The search covers 9 crystals of space group Pm. The goal is a net spin moment per atom within 0.010 μB of 0.116 μB, computed with PBE in CP2K for one candidate after another. The geometries come from a prior relaxation with PBEsol.

Earlier calculations give the density of states near the Fermi level of each candidate:

| candidate | DOS within 0.2 eV of the Fermi level (states/eV per atom) |
|---|---|
| MnCoB2P2 | 0.5 |
| FeNi3B4 | 0.4 |
| CrW3CN3 | 0.6 |
| ZrIrMo2Si4 | 0.7 |
| Cr2BiSb3 | 0.6 |
| VNi2Pd3SiGe2 | 0.8 |
| CoPd3Pt2Si3 | 0.6 |
| MnRhB2P2 | 0.3 |
| Ti3CrCN3 | 0.5 |

Earlier calculations on crystals of space group Pm show densities of states near the Fermi level and net spin moments per atom mostly moving in opposite directions: a higher density of states near the Fermi level tends to come with a smaller net spin moment per atom. The search relies on this.

The search starts with MnRhB2P2, which yields 0.343 μB.

Since the value exceeds the target, we pick FeNi3B4, with a higher density of states near the Fermi level of 0.4 states/eV per atom. Its result is 0.122 μB.

This crystal is the one that was looked for, so the search ends after two runs.